Which share of Ba replaced by Sr gives Ba3Si6N2O12 (P-3) the mean nearest-neighbour distance we want?

For Ba3Si6N2O12 (P-3), the aim is a mean nearest-neighbour distance of 1.7774 Å, within 0.0010 Å. The question is what share of Ba replaced by Sr gets there, and MACE-MPA-0+D3(BJ) calculations in MACE answer it. The calculations can only be run at a fixed set of settings: 0, 33.3, 66.7 and 100 %.

Starting at 66.7 %, the calculation gives 1.7714 Å.
This lies below the target. A second run at 100 % is needed to find the direction, and it gives 1.7670 Å.
Drawing a straight line through the last two results points to roughly 21 %. The closest setting on offer, 33.3 %, yields 1.7779 Å.
Close enough: the search is complete.